**Searching crystals of space group P-6m2 for a target maximum zone-centre phonon frequency without LO shift**

Among 11 crystals of space group P-6m2, one with a maximum zone-centre phonon frequency without LO shift of 201 cm⁻¹, within 20 cm⁻¹, was searched for by calculating candidates one by one with MACE-MPA-0 in MACE. The table below lists the known mean atomic mass of each candidate.

\begin{tabular}{lr}
\hline
candidate & mean atomic mass (u) \\
\hline
Y2CrCoO6 & 38 \\
LiLa2ZnTl2 & 126 \\
In2Ni3Pd & 85 \\
Cr3Co3Ge2 & 60 \\
ScTi6Nb & 53 \\
VPt4Ge & 151 \\
Zr4ZnPbC2 & 83 \\
Na2NbAuO4 & 50 \\
KYCr2O6 & 33 \\
Co4PtGe & 84 \\
CsCa4AsO3 & 46 \\
\hline
\end{tabular}

In earlier results for crystals of space group P-6m2, those with a higher mean atomic mass were mostly found to have a lower maximum zone-centre phonon frequency without LO shift, and the candidates were selected accordingly. For Cr3Co3Ge2, the first candidate, the calculated maximum zone-centre phonon frequency without LO shift is 279 cm⁻¹. Being too high, the value calls for a higher mean atomic mass. For Zr4ZnPbC2, with 83 u, the result is 447 cm⁻¹. Against the expected trend, Zr4ZnPbC2 moved the result further from the target. Since the mean atomic mass does not account for everything, we continued. With the value above the target, we turned to LiLa2ZnTl2, whose mean atomic mass is higher at 126 u, giving 299 cm⁻¹. Next, VPt4Ge was chosen for its higher mean atomic mass of 151 u, since the previous value was too high. It yields 191 cm⁻¹. The search among crystals stopped here, with the sought crystal identified after four runs.